For MgZnO2 (P-4m2), the biaxial strain in the (001) plane giving a mean nearest-neighbour distance of 1.9715 Å, with a tolerance of 0.0005 Å, was searched for. The calculations were carried out at the SevenNet-l3i5+D3(BJ) level using SevenNet 0.13.0. For this search, computations are limited to the settings -3, -2, -1 and 0 %.

At 0 %, a value of 1.9786 Å was obtained in the first run.

A value that is too high has been obtained up to this point. Since stretching a crystal usually moves its atoms apart, the setting -2 % is selected next, and the result is 1.9718 Å. The target of 1.9715 Å is thus met within the tolerance, and the search is ended after two runs.